# Which biaxial strain in the (0001) plane gives TiSiC2 (P3m1) the wanted band gap

Runs with PBEsol in GPAW 26.7.0 are used to locate the biaxial strain in the (0001) plane at which the band gap of TiSiC2 (P3m1) equals 0.65 eV, within 0.01 eV. Settings that can be run are limited to -0.8, 0, +0.8 and +1.6 %.

Starting at 0 %, the result is 0.70 eV.

Above target. To find the direction, a second run at +0.8 %: 0.75 eV.

Straight-line estimate: -0.80 %. Next run at the nearest available setting, -0.8 %. Result 0.65 eV.

Search complete after three runs: -0.8 %, with 0.65 eV.